Adjusting biaxial strain in the (0001) plane to reach a target density in Ga2PN (P3m1)

We want the biaxial strain in the (0001) plane at which Ga2PN (P3m1) has a density of 5.01 g/cm³, with a tolerance of 0.01 g/cm³. Each run is a PBEsol calculation in VASP. Runs can be done at -1.5, -1, -0.5 and 0 %, and at no other setting.

The first run, at 0 %, gives 4.94 g/cm³. The next run uses -1 % and gives 5.01 g/cm³. This choice follows from two facts: the value so far is too low, and stretching a crystal usually lowers its density. No further runs are needed, because this value is within the tolerance. In total, the search took two runs.